Search for a specific elastic constant C13 among elemental crystals

Among 13 elemental crystals, I looked for one with an elastic constant C13 of 62 GPa (within 6 GPa), calculating candidates one by one with PBEsol in GPAW.

Earlier calculations provide the volume per atom for every candidate, as shown in the following table.

| candidate | structure | volume per atom (Å³) |
|---|---|---|
| Be | hcp | 7.969 |
| Hg | I4/mmm | 23.879 |
| Ni | hcp | 10.447 |
| Os | hcp | 13.834 |
| Sb | R-3m | 29.618 |
| Rb | hcp | 86.357 |
| Na | I4/mmm | 36.281 |
| Zn | hcp | 14.116 |
| Ti | P6/mmm | 16.445 |
| Cd | I4/mmm | 21.129 |
| Si | diamond | 20.128 |
| Tl | hcp | 28.316 |
| Ta | P6/mmm | 18.037 |

Earlier results for elemental crystals show that those with a larger volume per atom mostly have a lower elastic constant C13, and this is used to guide the choice of candidates.

The first candidate is Cd, with a calculated elastic constant C13 of 46 GPa.

That is too low, so the next candidate should have a smaller volume per atom: Ti, at 16.445 Å³. It gave 59 GPa.

With this result, the crystal sought has been found, after two runs.